Among 16 crystals of three elements, one with a Debye temperature of 463.1 K ± 20.0 K is sought. Each candidate is calculated in turn, using PET-MAD-S 1.6 in UPET 0.3.1. Mean nearest-neighbour distance from earlier calculations, by candidate:

| candidate | mean nearest-neighbour distance (Å) |
|---|---|
| Al3AsP2 (C222) | 2.39 |
| TaNbMo4 (Cmmm) | 2.74 |
| In4Sb3As (P-43m) | 2.74 |
| Mg10GaTl (C2) | 3.09 |
| CuInS2 (Pmn2_1) | 2.35 |
| CsSnAs (P6_3mc) | 3.02 |
| TiNbSi2 (Pmmm) | 2.59 |
| CaPdBr6 (R-3) | 2.55 |
| Al2PN (Cm) | 2.03 |
| Sc8TeSe7 (C2/m) | 2.72 |
| Ga2InN3 (Immm) | 2.11 |
| Sr2HfSe4 (I4/mmm) | 2.71 |
| Al4GaN5 (I-4) | 1.90 |
| GaAlP2 (P3m1) | 2.36 |
| Na2HF (P4/mmm) | 2.32 |
| Pb3SeS2 (C2/m) | 2.99 |

Earlier results for crystals of three elements show that those with a larger mean nearest-neighbour distance mostly have a lower Debye temperature. This guides the choice of candidates.

First candidate: Ga2InN3. Its Debye temperature is 587.8 K.

Too high. Next is Na2HF, with the larger mean nearest-neighbour distance of 2.32 Å, giving 508.7 K.

The last two results, joined by a straight line, place the target near a mean nearest-neighbour distance of 2.44 Å. Al3AsP2, with 2.39 Å, is closest of those left. Result: 474.3 K.

This crystal is the one sought. Search complete.